**Identification of a crystal with a prescribed formation energy among crystals that contain cobalt**

Calculations with PBEsol in the unnamed plane-wave code are performed on one candidate at a time to find which of 14 crystals that contain cobalt has a formation energy of −0.6998 eV/atom, within 0.1000 eV/atom. The following table gives the mean atomic mass of every candidate, which is known in advance.

```
candidate      structure  mean atomic mass (u)
AlCo2Cu             C2/c                 52.10
LaCo2B2           I4/mmm                 55.68
CoNiCu              I4mm                 60.39
Al4Co3Ni2Ru3        P2/m                 58.78
CoNiPd2             Pmm2                 82.62
CoPdIrRuSi8         Pmm2                 56.94
FeCo2Pd             Pmmm                 70.03
Co4Pd               C2/m                 68.43
CoPt             WC type                127.01
SrY2CoO5            Immm                 44.93
CoPd2Rh             C2/m                 93.67
Mn2CoRuGe2         P-6m2                 69.19
MnCoNi6           P4/mmm                 58.25
Cs4NaLiCo2F12        R3m                 45.37
```

The choice of candidates was guided by earlier results for crystals that contain cobalt, according to which those with a higher mean atomic mass mostly show a higher formation energy.

For CoPd2Rh, the first crystal calculated, the formation energy comes out as 0.1172 eV/atom.

The value is too high, and FeCo2Pd, having a lower mean atomic mass of 70.03 u, is therefore examined. It gives 0.0703 eV/atom.

The result lies above the target. Accordingly, AlCo2Cu, whose mean atomic mass of 52.10 u is lower, is calculated next and gives −0.1048 eV/atom.

This result is too high, so a crystal with a lower mean atomic mass is taken next: SrY2CoO5, with a mean atomic mass of 44.93 u. It gives −2.7876 eV/atom.

A linear estimate from the two most recent results suggests a mean atomic mass of roughly 50.51 u. The closest candidate left is Cs4NaLiCo2F12, at 45.37 u, which yields −2.4470 eV/atom.

After five runs, the search was concluded without a match. A mean atomic mass between 45.37 u and 52.10 u is indicated for the sought crystal by the guiding rule and the data collected, but no untried candidate lies within that range. The nearest result was that of AlCo2Cu, −0.1048 eV/atom.